## Search for a target density among crystals that contain antimony

For 9 crystals that contain antimony, the question is which one reaches a density of 5.76 g/cm³ within 0.10 g/cm³. One candidate after another is calculated with MACE-MPA-0, using MACE. For all candidates, the mean atomic mass is known already, as listed here.

| candidate | mean atomic mass (u) |
|---|---|
| CdSnSb2 (I-42d) | 119 |
| Ga5Sb3As2 (R3m) | 86 |
| In5BiSb4 (Imm2) | 127 |
| Bi2Sb2Te5Se (Cm) | 138 |
| MgSb2O6 (P4_2/mnm) | 40 |
| Ti4CoIr3Sb4 (P-43m) | 110 |
| AlSb2AsP2 (I-4m2) | 68 |
| Na3SbS4 (P-42_1c) | 40 |
| Ga2In3Sb4P (R3m) | 100 |

Guided by earlier results for crystals that contain antimony, in which a higher mean atomic mass mostly came with a higher density, the search picks its candidates accordingly.

Calculation begins with Ga2In3Sb4P, which gives 5.29 g/cm³. Because the last result is too low, CdSnSb2 is chosen next for its higher mean atomic mass, 119 u. It yields 5.49 g/cm³. This is too low, so a crystal with a higher mean atomic mass comes next: In5BiSb4, whose mean atomic mass is 127 u. It gives 5.74 g/cm³. This crystal is therefore the one sought, and the search ends.